We ask what shear strain between [110] and [001] brings the band gap of PbTe (rock salt) to 0.918 eV, allowing a deviation of 0.010 eV. The answer is sought through calculations with HSE06 in the unnamed plane-wave code. The calculations, however, can be carried out only at the settings 0, +1.2, +2.4 and +3.6 %, and the answer must therefore be sought among these values.

We begin at 0 %, where the calculation gives 1.180 eV. The search began at an end of the available settings, where the result proved too high. With every remaining option on the opposite side, the natural next step was +2.4 %, and it produced 1.006 eV. On a linear estimate based on the last two runs the target lies at roughly +3.6 %. Of the settings available, +3.6 % comes closest, and there the result is 0.915 eV. This lies within the tolerance, and the search ends here.